**Share of Hg replaced by Cd as a control on the mean nearest-neighbour distance of HgTe (zinc blende)**

We ask at which share of Hg replaced by Cd the mean nearest-neighbour distance of HgTe (zinc blende) reaches 2.8132 Å, within 0.0005 Å, and answer this with PET-OMAD-S calculations in UPET. No settings other than 0, 25, 50, 75 and 100 % were considered in the runs.

A first calculation at 0 % gives a value of 2.8237 Å. Starting from an end setting, the search obtained a value above the target, so only settings on the opposite side remain under consideration. Of these, 50 % is taken next and gives 2.8163 Å. From a linear estimate based on the last two runs, the target should lie near 71 %. A run at the nearest available setting, 75 %, gives 2.8143 Å. The last two runs, joined by a straight line, point to roughly 89 %. At 100 %, the closest setting available, the value is 2.8129 Å. With the result now inside the tolerance, the search ends. It required four runs in all.